We want the biaxial strain in the (100) plane at which Zn6TeCN2 (Pmn2_1) has a density of 4.613 g/cm³, give or take 0.010 g/cm³. To find it we run PBE calculations with VASP. Now, runs can be done at 0, +1.2, +2.4 and +3.6 %, but not at any other setting.

Beginning at +3.6 %, the result is 4.532 g/cm³.

The value so far is too low, and since stretching a crystal usually lowers its density, the next setting to try is +1.2 %, which gives 4.643 g/cm³.

From the last two runs, a straight line suggests about +1.8 %. So +2.4 % is next, being the nearest we have, and it comes out at 4.582 g/cm³.

So +1.2 % and +2.4 % sit next to each other in the list of settings, and the target, 4.613 g/cm³, falls between their results, yet neither is close enough. The best we can do is +1.2 %, which gives 4.643 g/cm³. Drawing a straight line between the two results, the target would be reached at about +1.8 %.